### Y2Sc2InN5 (R3m): setting the volume per atom by biaxial strain in the (0001) plane

The question is which biaxial strain in the (0001) plane brings the volume per atom of Y2Sc2InN5 (R3m) to 12.85 Å³, within 0.01 Å³. Calculations with PET-OMat-S+D3(BJ) in UPET answer it. The available settings are 0, +0.5, +1 and +1.5 %. No others can be run.

The search starts at 0 %. The result is 12.75 Å³. The value so far is too low. It is known that stretching a crystal usually gives it more volume. This points to +0.5 %. The run there gave 12.85 Å³. This meets the target of 12.85 Å³ within the tolerance. The search stops after two runs.